### Screening crystals of three elements for a target longitudinal speed of sound

This entry searches 9 crystals of three elements for a longitudinal speed of sound of 4.818 km/s within 0.090 km/s, calculating one candidate at a time by SevenNet-0 in SevenNet.

From earlier calculations, the candidates have the mean nearest-neighbour distances shown here.

| candidate | mean nearest-neighbour distance (Å) |
|---|---|
| WSiC2 (Cm) | 1.91 |
| Si7Ge4Pb (Cm) | 2.42 |
| Ge5SnPb4 (I-4m2) | 2.77 |
| TiCo2Ag (P-6m2) | 2.57 |
| HfMo3N4 (P-3m1) | 2.20 |
| HfGeN2 (P4/mmm) | 2.25 |
| Al2Se2S (Cm) | 2.34 |
| TiTaW2 (P4mm) | 2.75 |
| TiVCo2 (Pmm2) | 2.49 |

Earlier results for crystals of three elements show that those with a larger mean nearest-neighbour distance mostly have a lower longitudinal speed of sound, and I use this to guide the choice. Beginning with HfGeN2, I get 5.723 km/s. That is too high, so I turn to a crystal with a larger mean nearest-neighbour distance: Si7Ge4Pb, whose mean nearest-neighbour distance is 2.42 Å. It gives 4.761 km/s. So Si7Ge4Pb is the answer, with 4.761 km/s, found in two runs.